At which pressure does the minimum optical phonon frequency of TiSiC2 (P3m1) come to 82 cm⁻¹, to within 1 cm⁻¹? Calculations with PBE in VASP are used to answer this. Calculations are available only at the following settings: 0, 3, 6, 9 and 12 GPa.

The first run, at 0 GPa, gives 95 cm⁻¹. At the extreme setting used first, the value was too high. This leaves only the settings on one side to be tried. The run at 6 GPa gives 87 cm⁻¹.

A straight line through the last two runs reaches the target at about 9.8 GPa. The nearest available setting is 9 GPa, which gives 82 cm⁻¹. This value meets the target of 82 cm⁻¹ within the tolerance, which concludes the search.